Which biaxial strain in the (0001) plane gives Mo2Se3S (P-3m1) the density we want?

The task is to find the biaxial strain in the (0001) plane at which Mo2Se3S (P-3m1) has a density of 6.608 g/cm³, within 0.020 g/cm³. I use r2SCAN+D3(BJ) in VASP 6.6.1 for the calculations. You can choose among -1.5, -0.75, 0, +0.75 and +1.5 %, since these are the settings at which runs can be done.

At 0 %, the first result is 6.446 g/cm³. With the value too low, I look at what we know: stretching a crystal usually lowers its density. This points me to -0.75 %, and that run gives 6.528 g/cm³. I fit a straight line to the last two runs and read off about -1.48 %. The run at -1.5 %, the nearest available setting, gives 6.606 g/cm³. The result lies within the tolerance, so I am done after three runs.